### Crystals that contain barium: identification of a crystal with a target bulk modulus

Which of 11 crystals that contain barium has a bulk modulus of 69.0 GPa within 6.0 GPa? Candidates are calculated one after the other with PBEsol in the unnamed plane-wave code.

Values of formation energy for each candidate, from earlier calculations, are listed below.

| candidate | structure | formation energy (eV/atom) |
|---|---|---|
| BaGa2 | P4/nmm | −0.4903 |
| Ba2ScSbO6 | P4/mmm | −2.6950 |
| BaAl2AuGe | I4mm | −0.5969 |
| Ba2TiMoO6 | Fm-3m | −2.8749 |
| Ba2CaNb4PbO12 | I4/mmm | −2.6977 |
| BaLiP | P-62m | −0.9011 |
| Ba2Ag2BiP | P-6m2 | −0.6706 |
| BaZrO3 | cubic perovskite | −3.3806 |
| Ba4CdSnAs4 | Cm | −0.9032 |
| BaZnSO | Cmcm | −1.8697 |
| Ba2TaGaO6 | P4/mmm | −2.8048 |

Earlier results show that bulk moduli of crystals that contain barium mostly fall as their formation energies rise. The choice of candidates follows this.

Starting with Ba2CaNb4PbO12, the result is 189.5 GPa. Since the value is above the target, Ba2Ag2BiP is chosen next for its higher formation energy of −0.6706 eV/atom. It yields 47.0 GPa. Fitting a straight line to the last two points, the target corresponds to a formation energy near −0.9836 eV/atom. Ba4CdSnAs4, at −0.9032 eV/atom, is the nearest candidate left and yields 33.8 GPa. The result for Ba4CdSnAs4 does not follow the trend in formation energy. The search is continued with this in mind. Since the value is below the target, BaZnSO is chosen next for its lower formation energy of −1.8697 eV/atom. It yields 68.2 GPa. This crystal is the one sought, and the search ends.